For Cu2GeSe3 (Imm2) we are looking for the biaxial strain in the (010) plane that gives an in-plane stress of -1.3 GPa, with a tolerance of 0.1 GPa. The calculations use r2SCAN in the unnamed plane-wave code. The list of possible settings is short: -1, -0.5, +0.5 and +1 %. Nothing outside that list can be run.

A first run at -0.5 % gives -0.6 GPa.

The result is too high. It helps to recall that more stretching needs more tensile stress. Following that, we try -1 %, which gives -1.3 GPa. This one is on target: -1 % gives -1.3 GPa. In all, we needed two runs.